**Searching among aluminium-doped crystals for a crystal with a given maximum gap near the Fermi level**

Here I look among 13 aluminium-doped crystals for one with a maximum gap near the Fermi level of 3.955 eV within 0.100 eV, calculating each candidate in turn with PBEsol in the unnamed code. Earlier calculations give the distance to the site's neighbours of each candidate, as listed below.

\begin{tabular}{lrrr}
\hline
candidate & crystal structure & defect & mean distance to neighbours (Å) \\
\hline
Si5GeN8 & I-4 & Al-doped, cell of 56 atoms & 1.88 \\
Pb8Te3Se5 & P2/m & Al-doped, cell of 32 atoms & 2.79 \\
SiGeO4 & Cmmm & Al-doped, −1.5\% biaxial strain in the (001) plane, cell of 48 atoms & 1.87 \\
MgZn5O6 & P3m1 & Al-doped, cell of 36 atoms & 1.80 \\
SiO2 & P6\_322 & Al-doped, cell of 36 atoms & 1.74 \\
Ga3InCu4O8 & P2/m & Al-doped, cell of 32 atoms & 1.96 \\
Be3P2 & Ia-3 & Al-doped, cell of 40 atoms & 2.33 \\
Ti3PbO8 & Cmmm & Al-doped, cell of 48 atoms & 1.95 \\
CoF2 & P4\_2/mnm & Al-doped, −1.6\% biaxial strain in the (001) plane, cell of 24 atoms & 1.82 \\
MgCdSn2O6 & R3 & Al-doped, cell of 40 atoms & 1.96 \\
BaGeB2O6 & R-3 & Al-doped, cell of 70 atoms & 1.89 \\
Ga2S3 & P6\_1 & Al-doped, cell of 30 atoms & 2.27 \\
SiGe3O8 & C2 & Al-doped, cell of 24 atoms & 1.75 \\
\hline
\end{tabular}

I choose using a trend from earlier results for aluminium-doped crystals: where the distance to the site's neighbours is larger, the maximum gap near the Fermi level is mostly smaller.

For Al-doped Be3P2, my first candidate, I obtain 0.665 eV. To bring the value up I need a smaller distance to the site's neighbours, so I calculate Al-doped SiGe3O8 (1.75 Å) and find 3.892 eV. This crystal meets the requirement, and the search ends.